For ScAlGa2N4 (P-42m) we set out to find the pressure at which its change in volume per atom reaches -4.116 %, within 0.300 %, by calculation with SevenNet-0 in SevenNet. The calculations could only be carried out at 4, 8, 12 and 16 GPa, so the answer has to be read from these settings.

The search opened with a run at 12 GPa, which gave -6.057 %.

As the value fell short of the target and one point could not show the way, we added a run at 8 GPa, which returned -4.234 %.

This lies within the tolerance, so the search ended here after two runs.